Mean nearest-neighbour distance of HgTe (zinc blende) as a function of share of Te replaced by S

The mean nearest-neighbour distance of HgTe (zinc blende) depends on the share of Te replaced by S. The setting at which it reaches 2.647 Å, within 0.010 Å, is located here by calculations with PBEsol+D3(BJ) in the unnamed code. Only the settings 0, 25, 50, 75 and 100 % are accessible to calculation.

The initial run is made at 50 %. It gives 2.606 Å.

The value falls short of the target. One run alone does not indicate the direction of change, so a further run follows at 100 %, giving 2.520 Å.

According to a straight line through the last two points, the target lies at about 26 %. Of the available settings, 25 % is nearest. It yields 2.641 Å.

This value lies within the tolerance, so no further runs are needed.

All runs discussed in this entry are summarised in the table below, in chronological order.

```
share replaced (%),mean nearest-neighbour distance (Å)
50,2.606
100,2.520
25,2.641
```